Matching a required maximum zone-centre phonon frequency without LO shift within crystals of space group C2/m that contain oxygen

The target is a maximum zone-centre phonon frequency without LO shift of 684.2 cm⁻¹, with a tolerance of 6.0 cm⁻¹, among 11 crystals of space group C2/m that contain oxygen. Each candidate is calculated separately with SevenNet-l3i5 in SevenNet 0.13.0.

The bulk modulus of each candidate is already known from earlier calculations:

```
candidate   bulk modulus (GPa)
ZnSnO3                    72.3
AlIn3Cu4O8               131.2
ScInO3                   134.7
Sr2RuSnO6                156.1
MgAl4SnO8                162.9
Mg4ZrHfO8                126.6
Sr2AgAuO4                 74.3
Hf2SiGeO8                222.4
Sr2RuBiO6                124.6
Sc4PClO4                  79.7
Zn2CdSnO4                 90.7
```

Earlier results for crystals of space group C2/m that contain oxygen show that those with a higher bulk modulus mostly have a higher maximum zone-centre phonon frequency without LO shift. That guides the choice of the next candidate.

I started with Sr2AgAuO4 and got a maximum zone-centre phonon frequency without LO shift of 542.0 cm⁻¹. Since the value falls short, a candidate with a higher bulk modulus comes next. That is ScInO3 (134.7 GPa), which gives 628.2 cm⁻¹. Drawing a straight line through the last two results gives a bulk modulus of roughly 173.9 GPa. The closest remaining match is MgAl4SnO8 at 162.9 GPa, with a result of 650.4 cm⁻¹. A linear estimate from the last two points places the target near a bulk modulus of 205.8 GPa. The nearest candidate left is Hf2SiGeO8 (222.4 GPa), which gives 778.5 cm⁻¹. The closest we got was 650.4 cm⁻¹ for MgAl4SnO8. Based on the computed values and the rule the search followed, the bulk modulus we are looking for should lie between 162.9 GPa and 222.4 GPa. There is no untried candidate in that range, so the search stops here.